Target: a volume per atom of 15.536 Å³ for Zr2TiNiSi4 (Pm), within 0.006 Å³. Setting to vary: strain along [010] under uniaxial stress. Each value is calculated with PET-OMat-S in UPET. The available settings are -3, -2, -1 and 0 %. No other values can be run.

The first run is at 0 %. It gives 15.621 Å³.

We try -1 % next, because the value is too high and stretching a crystal usually gives it more volume. The run gives 15.581 Å³.

A straight line through the last two runs reaches the target at about -2.1 %. The nearest available setting is -2 %. It gives 15.539 Å³.

This meets the target of 15.536 Å³. The search took three runs.